The task is to determine the biaxial strain in the (100) plane that brings the density of In4Te2SeS (Cm) to 5.599 g/cm³, allowing a deviation of 0.006 g/cm³. Each run is a PBE calculation in VASP 6.6.1. Consider only -2.25, -1.5, -0.75 and 0 %, since runs at any other setting are not possible here.

Start with 0 %. The result is 5.512 g/cm³. The value so far is too low. Since stretching a crystal usually lowers its density, the next setting is -0.75 %. It gives 5.555 g/cm³. The line through the two most recent results meets the target at roughly -1.52 %. Rounded to an available setting, this is -1.5 %, giving 5.597 g/cm³. The tolerance is satisfied, and the search is complete.